To find which of 9 crystals that contain tantalum has a density of states near the Fermi level within 0.010 states/eV per atom of 0.362 states/eV per atom, I calculated the candidates in turn with BEEF-vdW, using VASP 6.6.1. From earlier calculations, the volume per atom of each candidate is already known:

```
candidate    structure  volume per atom (Å³)
TiTa3Si2          Fmm2                 16.01
TaCu2           P6/mmm                 14.11
TaMo2Te4Se2       P3m1                 26.46
TiTaAlW           P4mm                 16.63
TaW2CN2             Cm                 10.64
TaWGe           P4/nmm                 16.70
BaNaTa2O6       P4/mmm                 13.41
Ta3Cr5          P4/mmm                 14.11
TaAl2N3O          Immm                 12.36
```

From what we already know about crystals that contain tantalum, a higher density of states near the Fermi level usually comes with a larger volume per atom. That guided the next pick.

1. First up was TaWGe, at 0.690 states/eV per atom.
2. The result exceeded the target, and a candidate with a smaller volume per atom was chosen, TaW2CN2 at 10.64 Å³. This gave 0.326 states/eV per atom.
3. A linear estimate from the two latest results gives a volume per atom near 11.24 Å³. I picked TaAl2N3O, whose volume per atom of 12.36 Å³ is closest, and found 0.280 states/eV per atom.
4. TaAl2N3O moved the result away from the target despite its volume per atom, which shows that volume per atom isn't the whole story. The search went on from there. As the last result was too low, the search moved to a larger volume per atom and took TaCu2 (14.11 Å³), giving 0.356 states/eV per atom.

That makes this the crystal I was after, matching 0.362 states/eV per atom closely enough.